The goal is a transverse speed of sound of 2.23 km/s, with a tolerance of 0.03 km/s. We go through 8 crystals that contain tellurium one at a time and calculate the transverse speed of sound with PET-OMat-S in UPET 0.3.1. The following table gives the mean atomic mass of the candidates, known before the search.

| candidate | mean atomic mass (u) |
|---|---|
| VCr3Te6 (R-3) | 97 |
| CaY2Te2Se2 (P2/m) | 90 |
| Cd3TeSeS (Imm2) | 96 |
| Sn3TeSe2 (P-3m1) | 107 |
| Hg2SnTe2Se (P-3m1) | 142 |
| ZnHg2Te3 (Imm2) | 142 |
| Hg6TeSeS4 (P3m1) | 128 |
| ZnHg8Te6S3 (P31m) | 141 |

Among crystals that contain tellurium, a higher mean atomic mass mostly goes with a lower transverse speed of sound, according to earlier results. The search uses this to choose among the candidates.

For the first candidate, Cd3TeSeS, the calculation yields a transverse speed of sound of 1.71 km/s. The result lies below the target. We move to a lower mean atomic mass and take CaY2Te2Se2 (90 u), which yields 2.23 km/s. This crystal matches the target of 2.23 km/s, so no further candidate is needed.